This entry records a search among 13 titanium vacancies for one with a defect formation energy of 17.2 eV, within 0.5 eV. Candidates are calculated one after another with PBEsol, using VASP.

The candidates and their outward shift of the neighbours, taken from earlier calculations, are shown below.

\begin{tabular}{lrrr}
\hline
candidate & crystal structure & defect & mean outward shift of neighbours (Å) \\
\hline
MgTiS3 & Cm & Ti vacancy (site 1 of 2), cell of 29 atoms & 0.015 \\
TiCu4As2P2 & P4/mmm & Ti vacancy, cell of 35 atoms & -0.071 \\
Ti2Ag2SiGe & Pmn2\_1 & Ti vacancy (7-fold site), cell of 23 atoms & -0.038 \\
Ti2CN & R-3m & Ti vacancy (next to 3 C and 3 N), cell of 31 atoms & 0.062 \\
Ti4PbP6O24 & R-3 & Ti vacancy (site 2 of 2), cell of 34 atoms & 0.266 \\
ZrTi2 & P6/mmm & Ti vacancy, cell of 35 atoms & -0.042 \\
Ba2TiO4 & I4/mmm & Ti vacancy, cell of 34 atoms & 0.245 \\
Ti3CN2 & I4/mmm & Ti vacancy (next to 4 C and 2 N), cell of 29 atoms & 0.040 \\
TiNi4Mo & F-43m & Ti vacancy, cell of 23 atoms & -0.038 \\
Ti2NbCo8W & Pmm2 & Ti vacancy (next to 12 Co, 2 Ti and 2 W), cell of 23 atoms & -0.039 \\
MgTi4O8 & R-3m & Ti vacancy (site 1 of 2), cell of 25 atoms & 0.106 \\
Ti2NbCN2 & P3m1 & Ti vacancy (next to 6 N), cell of 23 atoms & 0.078 \\
TiCoCuO4 & Imma & Ti vacancy, cell of 27 atoms & 0.152 \\
\hline
\end{tabular}

Among titanium vacancies, a larger outward shift of the neighbours has mostly gone with a higher defect formation energy in earlier results. The search uses this to pick the next candidate.

The Ti vacancy in TiCoCuO4 is tried first and gives 8.1 eV. As the result is too low, the search moves to a larger outward shift of the neighbours, choosing the Ti vacancy in Ti4PbP6O24 (0.266 Å). This gives 17.1 eV. That matches the target of 17.2 eV, and the search stops after two runs.